**Which biaxial strain in the (0001) plane gives ScZnAlO4 (R3m) the wanted volume per atom**

The volume per atom of ScZnAlO4 (R3m) was to be brought to 10.546 Å³, within 0.020 Å³, by choosing the biaxial strain in the (0001) plane. Each run used PBEsol in VASP 6.6.1. Runs were possible only at -3, -2, -1 and 0 %.

At 0 %, the first run gave 10.792 Å³.

It is known that stretching a crystal usually gives it more volume. Because the current value was too high, -1 % was chosen next. It gave 10.668 Å³.

A straight line through the two latest runs gave about -2.0 % for the target, so the next run was at -2 %, the closest available. It gave 10.541 Å³.

This was within the tolerance, and the search for 10.546 Å³ ended after three runs.